### Searching among crystals that contain titanium for a given density

I wanted to find out which of 14 crystals that contain titanium had a density of 5.082 g/cm³, within 0.200 g/cm³. The candidates were calculated one at a time with PBE in VASP 6.6.1.

For all candidates, the mean atomic mass was already available, as shown in the table.

| candidate | structure | mean atomic mass (u) |
|---|---|---|
| TiGe2 | Fddd | 64 |
| Ti6GaPb | P-6m2 | 71 |
| Zr2HfTiSe8 | C222 | 87 |
| BaTiAl2O6 | R32 | 34 |
| TiNbMo4 | P2/m | 87 |
| TiAs | NiAs type | 61 |
| ZrTi2NbSi4 | Pm | 49 |
| TiTa | R-3m | 114 |
| NaScTi2O6 | I-42m | 26 |
| Ti3Mo3Si2C4 | P-3m1 | 45 |
| BaSrHfTiO6 | Pmmm | 55 |
| ZrTiSi2 | Pmmn | 49 |
| TiTa2Si6 | C222 | 64 |
| TiVC2 | R-3m | 31 |

Since earlier results for crystals that contain titanium mostly paired a higher mean atomic mass with a higher density, this was used to decide which candidate to try.

The search began with TiNbMo4. Its density came out as 8.998 g/cm³.

To bring the value down, a candidate with a lower mean atomic mass was needed. The choice was BaTiAl2O6, at 34 u, and its result was 5.025 g/cm³.

This identified the crystal that had been sought, so no more candidates were checked.